At what biaxial strain in the (0001) plane is the mean nearest-neighbour distance of Ag2O (CdI2 type) equal to 2.318 Å, within 0.001 Å? r2SCAN calculations in VASP give the answer. The search is limited to 0, +1.5, +3 and +4.5 %, as runs at other settings are not possible.

The search starts at +3 %, with a result of 2.323 Å. The value so far is too high. Since stretching a crystal usually moves its atoms apart, the next setting is +1.5 %. It gives 2.318 Å. Close enough to the target. Search finished after two runs.